## Target lattice parameter b of BaSi (Cmcm): determination of the required pressure

Sought is the pressure at which BaSi (Cmcm) has a lattice parameter b of 11.995 Å, within 0.010 Å. Calculations with PBE in GPAW are used. Only 0, 0.5, 1 and 1.5 GPa are supported as settings for new runs.

At 0 GPa, a value of 12.147 Å is obtained.

It is known that pressure usually shortens the lattice parameters. With the current value too high, 1 GPa was therefore chosen next, and 11.991 Å was obtained.

This result lies within the tolerance of the target value, so no further runs were made.